We look for the biaxial strain in the (001) plane at which the volume per atom of Sc2AlN3 (Immm) equals 10.372 Å³, allowing a tolerance of 0.010 Å³. The answer comes from calculations with PBEsol in the unnamed plane-wave code. Calculations are available only at the following settings: -0.5, 0, +0.5 and +1 %.

A first calculation at 0 % yields 10.286 Å³.

Because stretching a crystal usually gives it more volume, a result that is too low tells us which side to search on. The next run uses +0.5 % and gives 10.366 Å³.

That result is close enough to the target of 10.372 Å³, and no further runs are needed.